# A screen of crystals that contain silicon by entropy at 298 K

This page records a search among 8 crystals that contain silicon for an entropy at 298 K of 19.64 J/(K·mol of atoms) (tolerance 0.40 J/(K·mol of atoms)). Each candidate was calculated individually with PBEsol as implemented in VASP.

The mean nearest-neighbour distance of each candidate is known from earlier calculations and is listed in the table below.

| candidate | structure | mean nearest-neighbour distance (Å) |
|---|---|---|
| HfSi2 | Cmcm | 2.55 |
| TiSi2 | Cmcm | 2.49 |
| ZrSi2 | Cmcm | 2.57 |
| SnSiO4 | I4_1/a | 1.74 |
| Li2Al2SiGe | P-4m2 | 2.56 |
| LuPtSi | Pnma | 2.61 |
| TaSi2C3 | I-4m2 | 1.93 |
| TaSi2 | P6_222 | 2.57 |

Among crystals that contain silicon, a larger mean nearest-neighbour distance has in earlier results mostly gone together with a higher entropy at 298 K, and the search makes use of this.

The first candidate is SnSiO4, whose entropy at 298 K comes out as 14.59 J/(K·mol of atoms). The next candidate is TaSi2C3, selected for its larger mean nearest-neighbour distance of 1.93 Å, since the previous value was too low. Its result is 15.84 J/(K·mol of atoms). Linear estimate from the last two results: a mean nearest-neighbour distance of about 2.51 Å. The closest remaining candidate is TiSi2, at 2.49 Å. It gives 19.82 J/(K·mol of atoms). This is the crystal that was looked for, and the search concludes after three runs.